### Selecting from crystals that contain magnesium a crystal of given mean nearest-neighbour distance

Calculations with VASP 6.6.1, using PBEsol, are performed candidate by candidate in order to find which of 9 crystals that contain magnesium has a mean nearest-neighbour distance of 2.55 Å, within 0.04 Å. The table below gives the mean atomic mass of each candidate, which is known in advance.

```
candidate	mean atomic mass (u)
Mg5Co9Sb7 (P-6)	72
Mg3HgSe2S2 (Amm2)	62
SrMgGe (half-Heusler)	62
Mg2TaMoO6 (R3)	42
MgWN2 (P6_3/mmc)	59
Mg5TeSe2S2 (Cm)	47
MgIr2Ge (Heusler)	120
MgZnO2 (R3m)	30
MgAu3 (Cu3Au type)	154
```

The choice is guided by earlier results for crystals that contain magnesium, in which the mean nearest-neighbour distance is mostly larger where the mean atomic mass is higher. The first candidate is Mg3HgSe2S2, whose mean nearest-neighbour distance comes out at 2.50 Å. To raise the result, a candidate with a higher mean atomic mass is needed, and Mg5Co9Sb7 (72 u) is calculated next, giving 2.55 Å. As the value lies within the tolerance of the target, this crystal is the one sought, found after two runs.